The aim is to find which of 13 point defects in crystals that contain silicon has a maximum gap near the Fermi level of 1.823 eV, within 0.100 eV. The maximum gap near the Fermi level is calculated for one candidate at a time with PBEsol in VASP 6.6.1. Earlier calculations give the following values of distance to the site's neighbours for the candidates.

| candidate | crystal structure | defect | mean distance to neighbours (Å) |
|---|---|---|---|
| Mg2SiGeN4 | Pc | 6.25% S | 2.2080 |
| ZnHgSiSe4 | I-4 | Al-doped, cell of 35 atoms | 2.4057 |
| ZnSiAs2 | I-42d | 12.5% Ga | 2.4327 |
| Mg3ZnSi4N8 | P1 | 12.5% O | 1.7299 |
| CdSiAs2 | I-42d | In-doped, cell of 32 atoms | 2.6599 |
| ZnSiO3 | R32 | Cu-doped, cell of 40 atoms | 1.9647 |
| LiSiNO | Pca2_1 | Mn-doped, cell of 32 atoms | 2.0920 |
| SiGeN2O | P2_1 | 16.7% As | 2.3304 |
| TiSiO4 | P321 | Ag-doped, cell of 36 atoms | 2.0164 |
| NaGaSi2O6 | C2/c | Zn-doped, cell of 40 atoms | 2.0650 |
| HfSiO4 | I4_1/amd | Br-doped, cell of 36 atoms | 2.4384 |
| Si3N4 | I-43d | 12.5% O | 1.8144 |
| Si4Ge5Sn | Cm | Al-doped, cell of 30 atoms | 2.4590 |

In selecting candidates, use was made of the observation that point defects in crystals that contain silicon with a larger distance to the site's neighbours mostly have a smaller maximum gap near the Fermi level, according to earlier results.

Starting with In-doped CdSiAs2, the calculated value is 0.400 eV. Since the result is too low, Al-doped ZnHgSiSe4 is chosen next for its smaller distance to the site's neighbours of 2.4057 Å. Its calculated value is 1.017 eV. A linear estimate based on the two most recent results suggests a distance to the site's neighbours near 2.0736 Å. Calculated next is Zn-doped NaGaSi2O6, the nearest remaining at 2.0650 Å, giving 4.262 eV. The straight line through the two latest results indicates a distance to the site's neighbours of about 2.3211 Å. Among those left, SiGeN2O with 16.7% As, at 2.3304 Å, is nearest. It yields 1.874 eV. This crystal is therefore the one sought.